Here is a search problem. For Si (P6_3/mmc), at which thickness of a hydrogen-capped film with (10-10) faces does the band gap come to 1.0 eV within 0.1 eV? The runs use PBEsol in ABINIT. Only the settings 6.6, 10, 13.3 and 16.6 Å are open to us, so we work with these.

Run one is at 13.3 Å and yields 0.6 eV.

The value is below the target, but a single run does not show the direction. A second run at 10 Å gives 0.7 eV.

We moved in the right direction, just not far enough. The next run, at 6.6 Å, gives 1.0 eV.

That is within the tolerance of the target, so no further runs are needed.